Which of 11 crystals that contain lithium has a shear modulus of 35 GPa, within 2 GPa? The shear modulus is calculated with PBEsol in ABINIT, one candidate at a time. Known values of the mean nearest-neighbour distance, from previous calculations, for all candidates:

```
candidate	mean nearest-neighbour distance (Å)
CaLiH3 (cubic perovskite)	1.9365
Li2O (antifluorite)	1.9873
Li2Te (antifluorite)	2.7939
LiH (P6_3/mmc)	1.8684
BaLiCl3 (cubic perovskite)	2.5981
Li2Se (antifluorite)	2.5775
LiIn (CsCl type)	2.9032
Li2MoGeO6 (R-3)	1.9053
Li4I3Cl (Pm-3m)	2.8763
Li2S (antifluorite)	2.4515
LiMgAgSn (F-43m)	2.8794
```

For crystals that contain lithium, earlier results link a larger mean nearest-neighbour distance to a lower shear modulus in most cases. Candidates are chosen with this in mind.

1. The first candidate is Li2MoGeO6. Its shear modulus comes out as 109 GPa.
2. Above target, so the next candidate is LiMgAgSn, with a larger mean nearest-neighbour distance of 2.8794 Å. It gives 19 GPa.
3. Fitting a straight line to the last two points places the target near a mean nearest-neighbour distance of 2.7062 Å. Li2Te, with 2.7939 Å, is nearest among those left and yields 19 GPa.
4. Since the value is below the target, the search moves to a smaller mean nearest-neighbour distance. Li2Se, at 2.5775 Å, yields 27 GPa.
5. The last two results define a straight line that reaches the target at a mean nearest-neighbour distance of about 2.3611 Å. The next candidate, Li2S (2.4515 Å), gives 34 GPa.

The search ends with this crystal.